Matching a target band gap within a set of crystals that contain magnesium

Among 13 crystals that contain magnesium, one with a band gap of 2.3 eV, within 0.1 eV, is to be found. Candidates are calculated one at a time with GLLB-SC in GPAW. Prior to these calculations, all structures had been relaxed with PBEsol. Listed below is the mean atomic mass of each candidate, known beforehand.

```
candidate       structure  mean atomic mass (u)
MgCd2AsP             P3m1                    71
Mg4Te2SeS              Pm                    58
MgZn3Se2S2           P3m1                    55
MgGeAs2             I-42d                    62
Mg2PI                R-3m                    52
MgZn2O3             I-4m2                    34
LiMgBi       half-Heusler                    80
Mg2Cd2Te3Se          Fmm2                    92
MgGeN2               R-3m                    31
MgZnTe2            P6_3mc                    86
MgZnHgTe3            P3m1                   112
MgCdSe2             I-42d                    74
Mg2SeS                 Cm                    40
```

Among crystals that contain magnesium, a higher mean atomic mass has mostly gone with a smaller band gap in earlier results. The choice is guided by this. The first candidate is MgZn2O3, with a band gap of 3.5 eV. Too high. Next comes Mg2PI, whose mean atomic mass is higher (52 u). Result: 2.6 eV. Linear estimate: a mean atomic mass of about 58 u. Nearest remaining candidate: Mg4Te2SeS, at 58 u. Result: 4.2 eV. Against the rule of thumb, Mg4Te2SeS moved the result away from the target. Clearly the mean atomic mass is not the only factor, and the search goes on. Since the last value exceeds the target, a candidate with a higher mean atomic mass is chosen. MgZnTe2 (86 u) gives 2.3 eV. This crystal matches the target, so the search is stopped. Total: four runs.